We search 12 bismuth-doped crystals for a substitution energy of 0.867 eV, within 0.100 eV, calculating one candidate at a time with PBE in VASP. The following table gives the distance to the site's neighbours of every candidate, as found in earlier calculations.

```
candidate  crystal structure                                                                defect  mean distance to neighbours (Å)
CoPtO2                  R-3m                                            Bi-doped, cell of 28 atoms                            2.242
CoSi2               fluorite                                            Bi-doped, cell of 24 atoms                            2.483
SiGeSn                  P3m1                                            Bi-doped, cell of 24 atoms                            2.851
CaMn2Sb2               P-3m1                                            Bi-doped, cell of 30 atoms                            2.799
Ag2Se             P2_12_12_1                                            Bi-doped, cell of 24 atoms                            3.019
TiSnS4                  Imma                                            Bi-doped, cell of 36 atoms                            2.780
ZnSnAs2                P-4m2                                            Bi-doped, cell of 32 atoms                            2.859
Si2GeSnC2              I-4m2                                            Bi-doped, cell of 30 atoms                            2.308
ZnSiN2                  P3m1  Bi-doped, +1.2% biaxial strain in the (0001) plane, cell of 36 atoms                            2.159
Ag4SeS                  Amm2                                            Bi-doped, cell of 24 atoms                            2.929
MgAlGaO4                Imma                                            Bi-doped, cell of 28 atoms                            2.236
Cd2TeSe                 P3m1                                            Bi-doped, cell of 36 atoms                            2.882
```

Since earlier results for bismuth-doped crystals show that a larger distance to the site's neighbours mostly comes with a lower substitution energy, we choose the next candidate with this in mind.

1. Bi-doped ZnSnAs2 is calculated first, and its substitution energy is 1.800 eV.
2. That is too high, so the next candidate should have a larger distance to the site's neighbours: Bi-doped Ag2Se, with 3.019 Å, which gives 0.848 eV.

This is the crystal we were looking for, so the search ends here after two runs.